The question is at what biaxial strain in the (001) plane the volume per atom of KGaSe2 (I-42d) equals 29.179 Å³, give or take 0.020 Å³. Each run is an r2SCAN calculation in GPAW. Only a fixed set of settings can be run here: 0, +0.8, +1.6 and +2.4 %.

The first run, at 0 %, gives 28.783 Å³. The value so far is too low. Since stretching a crystal usually gives it more volume, the next setting to try is +0.8 %. It gives 28.887 Å³. Going by a straight line through the last two results, the target should be near +3.05 %. At +2.4 %, the nearest setting, we get 29.171 Å³. That is within the tolerance, so the search stops here.